This memo records a search among 14 crystals that contain aluminium for a shear modulus of 52 GPa within 4 GPa, calculating one candidate at a time with PBE+D3(BJ) in Quantum ESPRESSO 7.5.

For each candidate, volume per atom is already available from earlier calculations:

| candidate | structure | volume per atom (Å³) |
|---|---|---|
| AlIO | Pmmn | 19.12 |
| AlClO | Pmmn | 15.03 |
| AlBPN | R3m | 11.36 |
| AlHO2 | Pnnm | 7.00 |
| Al2TeSe | R3m | 27.34 |
| AlN | wurtzite | 10.42 |
| Al2SeS | R3m | 22.90 |
| AlGaO3 | R3m | 10.39 |
| Al2Se2BrCl | Pmm2 | 22.60 |
| AlOF | Pmmn | 10.24 |
| Al4SeS3 | P3m1 | 22.17 |
| AlHO2 | Pnma | 7.41 |
| AlGaSeS | P3m1 | 22.98 |
| AlB2PN2 | Cm | 12.61 |

Within crystals that contain aluminium, earlier results link a larger volume per atom to a lower shear modulus in most cases. The selection relies on this. Candidate 1: AlBPN. Result: 120 GPa. The last value is too high. Moving to a larger volume per atom, the next candidate is Al4SeS3, with 22.17 Å³. It gives 20 GPa. Joining the last two results by a straight line gives a volume per atom of roughly 18.71 Å³ for the target. The closest candidate left is AlIO, with 19.12 Å³. It gives 31 GPa. From a straight line through the two latest results, the target corresponds to a volume per atom of about 13.30 Å³. The next candidate is AlB2PN2, at 12.61 Å³, with a result of 50 GPa. This crystal is the one sought. The search is complete.